### Adjustment of strain along [010] under uniaxial stress to reach the required uniaxial stress of NiRuSi2 (P2_1)

At which strain along [010] under uniaxial stress does the uniaxial stress of NiRuSi2 (P2_1) come to 3.931 GPa, within 0.500 GPa? PBEsol calculations in VASP were used to find out. The available runs covered -2, -1, +1 and +2 %, and nothing in between or beyond.

The search started at +1 %, which gave 2.190 GPa.

It was known that more stretching needs more tensile stress. As the current value was too low, the search moved to +2 %, which gave 4.139 GPa.

The tolerance was met, and the search ended here.

Interpolation between the runs placed the exact value of 3.931 GPa at about +1.89 %.